Finding the pressure that gives TiV3O8 (P2/m) a chosen density

We want the density of TiV3O8 (P2/m) at 4.68 g/cm³, within 0.01 g/cm³. Calculations with PBEsol in GPAW 26.7.0 tell us which pressure achieves this. We treat the settings as a discrete list: 0, 5, 10 and 15 GPa. A run at any value outside this list is not possible.

We start with 0 GPa and obtain 4.58 g/cm³.

The value so far is too low. Since pressure raises the density, we move to 5 GPa, which gives 4.68 g/cm³.

With this value inside the tolerance, the search is complete after two runs.